Sought: one of 10 crystals that contain germanium with a maximum zone-centre phonon frequency without LO shift of 743 cm⁻¹, within 20 cm⁻¹. Candidates are calculated one at a time with GFN1-xTB in tblite 0.8.0. The mean nearest-neighbour distance of each candidate, known from earlier calculations, is listed below.

```
candidate,structure,mean nearest-neighbour distance (Å)
Si3GeSn,R3m,2.450
SiGe2Sn,I-42d,2.488
Ge11Pb,P3m1,2.524
SiGe3,P6_3mc,2.479
NbSi4Ge2C3,P3m1,2.081
Si5Ge5Sn2,Cm,2.468
Ge7Sn8C,F-43m,2.486
HfSi5Ge2C4,Pmm2,2.082
Ge3C,P2_1/m,2.142
Si2Ge3Sn,C222,2.480
```

The choice is guided by earlier results for crystals that contain germanium: a larger mean nearest-neighbour distance usually comes with a lower maximum zone-centre phonon frequency without LO shift.

1. First candidate: Ge3C. Its maximum zone-centre phonon frequency without LO shift comes out as 566 cm⁻¹.
2. The value lies below the target, so NbSi4Ge2C3 is chosen for its smaller mean nearest-neighbour distance, 2.081 Å. It yields 755 cm⁻¹.

This meets the target within the tolerance, so the search ends here with this crystal.